The question is at which pressure the density of Ag (P6_3/mmc) reaches 10.753 g/cm³, within 0.030 g/cm³. I answer it with PBE+rVV10L calculations in VASP. Runs are available only at 0, 2.5, 5 and 7.5 GPa.

The first run, at 0 GPa, gives 10.273 g/cm³. The value so far is too low. Since pressure raises the density, I moved to 5 GPa, which gave 10.732 g/cm³. That is within tolerance, so I stopped there.